# Finding the strain along [0001] under uniaxial stress at which CdHgTeSe (R3m) reaches a target volume per atom

Calculations with PET-OMAD-S in UPET are used to find the strain along [0001] under uniaxial stress at which the volume per atom of CdHgTeSe (R3m) equals 31.580 Å³ to within 0.010 Å³. Only the settings -1, -0.5, 0, +0.5 and +1 % were available for the runs.

With +0.5 % as the first setting, the result is 31.526 Å³. It is known that stretching a crystal usually gives it more volume. With the present value too low, the next run therefore uses +1 %, which yields 31.585 Å³. Since this result is close enough to the target of 31.580 Å³, the search ends. Interpolating between the runs gives about +0.958 % as the setting for exactly 31.580 Å³.